This section describes a search for the share of Sr replaced by Ba at which the calculated Young's modulus of SrF2 (fluorite) equals 82 GPa within 1 GPa. All runs used PBEsol as implemented in VASP. Runs are available at 0, 25, 50, 75 and 100 % and at no other settings.

At 75 %, the calculated value is 73 GPa. The value falls short of the target. To establish the direction of change, we ran a second calculation at 100 %, which yields 69 GPa.

The last two values, joined by a straight line, point to about 19 %. Since 25 % is the closest available setting, it was used next and gives 83 GPa. This lies within the tolerance, and the search ends here.